# Finding a crystal with a chosen band gap among crystals that contain nitrogen

Among 14 crystals that contain nitrogen, we search for one with a band gap of 4.241 eV within 0.200 eV, calculating each candidate separately with HSE06 in the unnamed code. The calculations used crystal structures that had been relaxed beforehand with PBE. Below, the table lists the mean atomic mass of each candidate, which is already known.

```
candidate    structure  mean atomic mass (u)
Sc2AlN3           Immm                  26.5
MgZnSi2N4         P2_1                  25.2
Zr3Hf3N8          Imm2                  65.8
Zr3Si3N8           P-6                  33.6
GaInAsN            R3m                  68.4
Y3ScAl2N6           C2                  37.5
YScAlN3             Cc                  33.8
Ba2SiN2Cl2        C2/m                  57.4
ScAlN2          Pmc2_1                  25.0
Nb4AlN5           C2/m                  46.9
ZrHfTi2N4O2         P1                  45.3
Ge3Sn3N8          R-3m                  49.0
AlFe6BiN2        Fm-3m                  59.9
TiMoN2          P4/mmm                  43.0
```

For crystals that contain nitrogen, earlier results show that a higher mean atomic mass mostly goes with a smaller band gap, and the choice of candidates followed this trend.

Starting with Zr3Hf3N8, the calculated band gap is 1.746 eV. The result is below the target, so we choose a crystal with a lower mean atomic mass, namely ZrHfTi2N4O2 (45.3 u). It gives 2.826 eV. Too low, so a crystal with a lower mean atomic mass is tried: Zr3Si3N8, at 33.6 u, which gives 3.232 eV. The value lies below the target. The next candidate, ScAlN2, has a lower mean atomic mass of 25.0 u and gives 4.185 eV. This is within the tolerance, and the search ended after four runs with this crystal.